# Finding a crystal with the wanted band gap among crystals of space group Pmm2

Which of these 11 crystals of space group Pmm2 reaches a band gap of 1.804 eV, within 0.080 eV? We find out by running r2SCAN in the unnamed plane-wave code on one candidate after another. Here is the mean nearest-neighbour distance for each candidate, taken from earlier calculations.

| candidate | mean nearest-neighbour distance (Å) |
|---|---|
| Sr2TaBiO6 | 2.090 |
| RbYSeO | 2.481 |
| Ru2AsSe | 2.477 |
| Ru2AsTe | 2.521 |
| Ta2O5 | 1.932 |
| Al5InAs6 | 2.469 |
| Ca2TaBiO6 | 2.048 |
| AlGa3Bi3As | 2.655 |
| Nb2O5 | 1.919 |
| Y2Sc3AlIn2N8 | 2.247 |
| Ru2AsS | 2.402 |

Earlier results give a guide for crystals of space group Pmm2: when the mean nearest-neighbour distance is larger, the band gap is mostly smaller. First up is Al5InAs6, with a band gap of 1.606 eV. The value is too low. Going to a smaller mean nearest-neighbour distance, the next candidate is Ru2AsS at 2.402 Å, giving 0.000 eV. For Ru2AsS, the value went the wrong way despite the rule of thumb. Clearly the mean nearest-neighbour distance does not decide everything, and the search continues. Since the result is below the target, we pick Nb2O5, with a smaller mean nearest-neighbour distance of 1.919 Å. Result: 1.794 eV. That matches 1.804 eV within the tolerance, so this crystal is our answer.